Which of 14 crystals that contain scandium has a density of 6.573 g/cm³, within 0.100 g/cm³? We calculated the density one candidate at a time with MACE-MPA-0 in MACE.

The table gives the known mean atomic mass of every candidate.

\begin{tabular}{lrr}
\hline
candidate & structure & mean atomic mass (u) \\
\hline
Sc2Se2S & P-6m2 & 55.98 \\
ScGa2InO6 & Cm & 39.52 \\
LaYSc2O6 & P3m1 & 41.37 \\
ScNbSi2 & Pmc2\_1 & 48.51 \\
Sc2SiO5 & Cmc2\_1 & 24.75 \\
Sc3GaN4 & C2/m & 32.58 \\
LuYSc2O6 & R3 & 44.98 \\
ScGa3In2N6 & Pm & 47.32 \\
Sc2HfO5 & Cmc2\_1 & 43.55 \\
YScO3 & R3c & 36.37 \\
ScCrGa2 & P4/mmm & 59.10 \\
Sc2InPd & F-43m & 77.79 \\
Sc2Al3BiO9 & Cmmm & 34.92 \\
ScPt3 & Cu3Au type & 157.55 \\
\hline
\end{tabular}

Among crystals that contain scandium, a higher mean atomic mass has mostly gone with a higher density in earlier results, and this guides which candidate to try. The search began with Sc2Al3BiO9, with a result of 5.650 g/cm³. Too low, so a higher mean atomic mass was needed next. LuYSc2O6, with a mean atomic mass of 44.98 u, yields 5.702 g/cm³. As this falls short of the target, we moved to Sc2Se2S, a crystal with a higher mean atomic mass (55.98 u), which gives 3.653 g/cm³. The outcome for Sc2Se2S runs against the rule of thumb, showing that the mean atomic mass does not account for everything. The search continued. Since the result is too low, we chose Sc2InPd, whose mean atomic mass is higher at 77.79 u, and obtained 6.609 g/cm³. The result falls within the tolerance, so this is the crystal the search was looking for.